The aim is to find, among 9 silicon vacancies, a crystal whose defect formation energy is 6.73 eV, to within 0.20 eV. Candidates are calculated one after the other using PBEsol in VASP. For each candidate, the outward shift of the neighbours is known from earlier calculations:

```
candidate   crystal structure                                                     defect  mean outward shift of neighbours (Å)
TaSi2                  P6_222                 Si vacancy (site 1 of 2), cell of 26 atoms                                −0.033
Si2GeSn3N8               Imm2                               Si vacancy, cell of 27 atoms                                 0.482
NbSiC2                    R3m                               Si vacancy, cell of 27 atoms                                 0.352
NiSi                     Pnma                               Si vacancy, cell of 31 atoms                                −0.007
SiC                      P3m1                 Si vacancy (site 3 of 5), cell of 39 atoms                                 0.263
Si                        R-3                 Si vacancy (site 1 of 2), cell of 31 atoms                                −0.401
Si5GeSnC5                P3m1                 Si vacancy (site 3 of 5), cell of 35 atoms                                 0.369
W2MoSi6                  C222  Si vacancy (next to 1 Mo, 5 Si and 4 W), cell of 35 atoms                                −0.058
ZnSiN2                   P3m1                               Si vacancy, cell of 35 atoms                                 1.346
```

Among silicon vacancies, a larger outward shift of the neighbours has mostly gone with a higher defect formation energy in earlier results. That is a useful guide for picking the next candidate.

A first calculation for the Si vacancy in NiSi yields a defect formation energy of 2.24 eV.

That is too low, so the next candidate has a larger outward shift of the neighbours: the Si vacancy in Si2GeSn3N8, with 0.482 Å. It gives 6.91 eV.

That matches 6.73 eV within the tolerance, so this crystal is the one sought, found after two runs.